Screening crystals of space group P4/mmm for a chosen mean nearest-neighbour distance

Our goal is a crystal with a mean nearest-neighbour distance of 2.739 Å, allowing 0.030 Å either way. There are 14 crystals of space group P4/mmm to choose from, and each calculation, done with HSE06 in the unnamed code, covers one of them.

Each candidate's mean atomic mass is known in advance and listed here.

```
candidate  mean atomic mass (u)
Al3Rh2Ru                   64.6
TiAl5Cu                    35.2
In2Rh                     110.8
SrYFe2O5                   40.9
CoNiPt2                   126.9
TaNb2Mo3                  109.1
NbWMo2                    117.2
BaYFe2O5                   46.4
AlCu2W                     84.5
Ta3Co2Cu                  120.7
Ba6SiGeO2                  95.7
In2Co                      96.2
Ti2Pb2O5                   65.6
CaYFe2O5                   35.6
```

Among crystals of space group P4/mmm, a higher mean atomic mass has mostly gone with a larger mean nearest-neighbour distance in earlier results, which tells us where to look.

1. The first candidate is BaYFe2O5. Its mean nearest-neighbour distance comes out as 2.127 Å.
2. Since the result is too low, NbWMo2 comes next. Its mean atomic mass of 117.2 u is higher. The calculation gives 2.749 Å.

So this crystal is the one we were looking for.